## Determination of the strain along [11-20] under uniaxial stress at which LiNbO3 (R3c) attains a specified effective hole mass

This entry documents a search for the strain along [11-20] under uniaxial stress at which LiNbO3 (R3c) attains an effective hole mass of 1.813 mₑ (tolerance 0.005 mₑ), using PBEsol in VASP. Calculations are available only at the following settings: -2, -1, 0 and +1 %.

The first run, at +1 %, gives 1.895 mₑ. The search began at the end of the range of settings. That result exceeded the target, which leaves settings in only one direction. Accordingly, −1 % followed, with a result of 1.829 mₑ. The last step moved in the right direction but not far enough. The next run, at −2 %, gives 1.803 mₑ. The search ends without a match. Settings −2 % and −1 % are neighbours, and their results bracket 1.813 mₑ, yet both fall outside the tolerance. Linear interpolation places the target at roughly −1.6 %. The nearest result is that of −2 %, namely 1.803 mₑ.

The runs described above are listed in the table below in the order in which they were carried out.

| strain (%) | hole mass (mₑ) |
|---|---|
| 1 | 1.895 |
| −1 | 1.829 |
| −2 | 1.803 |